# Finding the pressure that gives Na (bcc) a wanted shortest interatomic distance

Question: what pressure gives Na (bcc) a shortest interatomic distance of 2.94 Å, within 0.05 Å? Runs at several settings with PBE in the unnamed code answer it. Only the following settings can be run: -1, 0, 2.1, 9, 15 and 30 GPa.

The first run, at 0 GPa, gives 3.63 Å. Current value: too high. Because pressure usually brings the atoms closer together, the search moves toward 2.1 GPa. Result: 3.41 Å.

A straight line through the last two runs reaches the target at about 6.6 GPa. The nearest available setting is 9 GPa, which gives 3.10 Å. Drawing a straight line through the last two points puts the target near 12.6 GPa. We run at 15 GPa, the closest setting, and get 2.96 Å. The result falls within the tolerance. No further runs are needed.